The question is which of 10 crystals of space group P6/mmm has a volume per atom of 8.74 Å³, within 0.30 Å³. I calculated the volume per atom for one candidate at a time, with PBEsol+D3 in GPAW. This table lists the known mean atomic mass of every candidate.

\begin{tabular}{lr}
\hline
candidate & mean atomic mass (u) \\
\hline
WB2 & 68.49 \\
TiB2 & 23.16 \\
HfB2 & 66.70 \\
Hf & 178.49 \\
Fe2Ge & 61.44 \\
ZrB2 & 37.61 \\
CrB2 & 24.54 \\
Ti & 47.87 \\
MgB2 & 15.31 \\
NbB2 & 38.18 \\
\hline
\end{tabular}

Earlier results tell us something about crystals of space group P6/mmm. When the mean atomic mass is higher, the volume per atom is mostly larger too. I relied on that.

Hf came first. Its volume per atom is 20.85 Å³. The result is above the target. I moved to a crystal with a lower mean atomic mass, NbB2 with 38.18 u. It comes out at 8.91 Å³. So this is the crystal that meets 8.74 Å³.